To determine at which pressure the mean nearest-neighbour distance of TaNbC2 (P-6m2) comes to 2.2129 Å (within 0.0020 Å), we performed a series of r2SCAN calculations with VASP 6.6.1. Runs can be carried out only at 0, 5, 10 and 20 GPa, with no intermediate settings.

The search starts at 0 GPa with a result of 2.2355 Å. So far the value is too high. It is known that pressure usually brings the atoms closer together, and the search therefore continues with 10 GPa, for which we obtain 2.2141 Å. With this result inside the tolerance, the search stops, having taken two runs in total.